Finding the share of V replaced by Cr that gives CsVF4 (P-62m) a chosen volume per atom

This section describes a search for the share of V replaced by Cr that brings the volume per atom of CsVF4 (P-62m) to 17.200 Å³, within a tolerance of 0.020 Å³. All runs used PBEsol in the unnamed code. The setting can take only the values 0, 33.3, 66.7 and 100 %, and no other values were available for the calculations.

Starting at 66.7 %, we obtain 17.097 Å³. The value is below the target. Since one run alone cannot tell us which way to go, we tried 33.3 % next and obtained 17.195 Å³. With this, the target of 17.200 Å³ is met within the tolerance, and the search is finished after two runs.